Search for a chosen surface energy among films with (10-10) faces

A surface energy of 0.315 J/m², within 0.060 J/m², is sought among 14 films with (10-10) faces. Candidates are calculated one after another with PET-OMat-S in UPET. Earlier calculations provide the mean nearest-neighbour distance of all candidates. They are collected in the table below.

```
candidate      crystal structure    film  mean nearest-neighbour distance (Å)
LuAl3(10-10)            P6_3/mmc  10.5 Å                               2.8287
TiCrP(10-10)               P-62m  11.1 Å                               2.3916
CoCu(10-10)            NiAs type   8.5 Å                               2.4401
AlCo(10-10)                 R-3m   6.2 Å                               2.4179
Sr(10-10)                    hcp  14.5 Å                               4.2019
MoC(10-10)             NiAs type   5.0 Å                               2.1158
CrFe2(10-10)               P-3m1   3.4 Å                               2.3156
InNi3(10-10)            P6_3/mmc  13.7 Å                               2.5112
GaN(10-10)              wurtzite   8.4 Å                               1.8916
Cu5Pt(10-10)               P-3m1   6.8 Å                               2.4980
Zr2VN3(10-10)              P-3m1  10.9 Å                               2.0987
CoAg(10-10)                 R-3m   6.2 Å                               2.5243
VInC2(10-10)              P6_3mc   8.9 Å                               1.9494
HfSi(10-10)            NiAs type  12.9 Å                               2.6865
```

Earlier results for films with (10-10) faces show that those with a larger mean nearest-neighbour distance mostly have a lower surface energy. This trend guided the choice of candidates. The first candidate is AlCo(10-10). Its surface energy is 1.520 J/m². This lies above the target. A larger mean nearest-neighbour distance is needed. LuAl3(10-10) has 2.8287 Å and gives 1.080 J/m². The value is too high. The search moves to a larger mean nearest-neighbour distance. Sr(10-10), with 4.2019 Å, gives 0.276 J/m². The crystal meets the condition. The search took three runs.